Here the question is which of 10 crystals that contain zirconium gives an effective electron mass of 0.40 mₑ. A deviation of 0.03 mₑ is allowed. The effective electron mass is calculated candidate by candidate, using GLLB-SC in GPAW 26.7.0. The structures came from an earlier relaxation. That relaxation used PBEsol. The band gap of every candidate is known from earlier calculations. Here they are.

```
candidate,band gap (eV)
ZrSn3S8 (R-3m),1.67
ZrSn3C4 (P-43m),2.92
Ba2ZrTiO6 (Pmm2),4.54
Zr3TiO8 (C222),5.49
Ba3ZrTi2O9 (Cmm2),4.38
Zr2SiGe3N8 (Cm),2.17
ZrSiC2 (R3m),2.02
ZrSnSe4 (I-4),1.79
ZrHf3O8 (I-42m),7.64
BaNaZrBiO6 (F-43m),3.36
```

Among crystals that contain zirconium, a larger band gap mostly goes with a larger effective electron mass. Earlier results show this. We use it to pick the next candidate. Zr2SiGe3N8 is calculated first. The result is 0.19 mₑ. This lies below the target. A larger band gap should help. ZrSn3C4 is taken next, with a band gap of 2.92 eV. The result is 0.42 mₑ. The search ends here. This crystal is the one sought.